**Finding the share of Si replaced by Ge that gave Si (diamond) a set transverse speed of sound**

The question was at which share of Si replaced by Ge the transverse speed of sound of Si (diamond) came to 3.196 km/s, within 0.070 km/s. This was answered by PBEsol calculations in GPAW. Only the settings 0, 25, 62.5, 75 and 100 % were available for runs.

Run 1 was made at 100 % and gave 3.005 km/s. The result of the first run, made at an end of the range of settings, was too low. That left only the settings on one side. 75 % was tried next and gave 3.375 km/s. The search ended without a match. The target, 3.196 km/s, lay between the results for 75 % and 100 %, two neighbouring settings, yet both missed it by more than the tolerance. 75 % came closest at 3.375 km/s. Linear interpolation put the target at roughly 87 %.